Calculations with r2SCAN in VASP 6.6.1 serve to find the share of Cu replaced by Ag that brings the lattice parameter a of Cu3AsS4 (I-42m) to 8.0473 Å, to within 0.0090 Å. Calculations are available only at 0, 33.3, 66.7, 83.3 and 100 %, so the answer must be chosen from these settings.

The search begins at 33.3 % with a value of 7.5633 Å. The value is below the target. As a single point gives no direction, the next run is at 83.3 %, which yields 8.0702 Å. Since the runs at 33.3 % and 83.3 % bracket the target, 66.7 % is tried next and gives 8.0468 Å. With this result inside the tolerance, the search stops. Interpolating between the calculated settings, 8.0473 Å itself corresponds to roughly 67.1 %.